**Among crystals of four elements: finding a crystal with a given shear modulus**

Among 8 crystals of four elements, we looked for one with a shear modulus of 35 GPa, within 1 GPa. The shear modulus was calculated with PBE+D3(BJ) in CP2K, candidate by candidate.

The table shows the volume per atom of the candidates, as found in earlier calculations.

| candidate | structure | volume per atom (Å³) |
|---|---|---|
| AlGaSbAs | Pm | 25.985 |
| Al4SbAs2P | Pm | 23.609 |
| AlInSbP | P3m1 | 27.438 |
| Ba2CaPbO | P4/mmm | 30.360 |
| Cd4TeSe2S | P3m1 | 29.588 |
| Cd3HgSe2S2 | Pmm2 | 27.124 |
| Ga2In2Sb3As | R3m | 30.613 |
| AlInSbAs | Pmm2 | 28.777 |

For crystals of four elements, earlier data linked volume per atom and shear modulus. A larger volume per atom mostly came with a lower shear modulus. That guided which candidate we tried.

Ga2In2Sb3As was calculated first. The shear modulus was 22 GPa.

That was too low. So a crystal with a smaller volume per atom came next: AlInSbP, with 27.438 Å³. It gave 29 GPa.

Below the target. A crystal with a smaller volume per atom was needed. We took AlGaSbAs (25.985 Å³), which gave 35 GPa.

This crystal met the target of 35 GPa. The search ended.